For LiH (rock salt), we search for the share of Li replaced by Na that gives a Young's modulus of 51 GPa, with a tolerance of 1 GPa. The calculations use PBEsol in VASP. Runs can only be done at the following settings: 0, 25, 50, 75 and 100 %.

At 100 %, our first calculation gives 48 GPa. The first run, at the outermost setting, gave a value that is too low. With that, the search can only move in one direction. Next comes 50 %, with a result of 62 GPa. With the target between the results at 50 % and 100 %, the next setting is 75 %, which gives 55 GPa. No available setting hits the target. The settings 75 % and 100 % are neighbours, and 51 GPa falls between their results without either coming close enough. The best we have is 100 %, which gives 48 GPa. Interpolating linearly between them, the target would be reached at about 89 %.

To keep track of what was done, the runs are summarised here in the order they were made.

| share replaced (%) | Young's modulus (GPa) |
|---|---|
| 100 | 48 |
| 50 | 62 |
| 75 | 55 |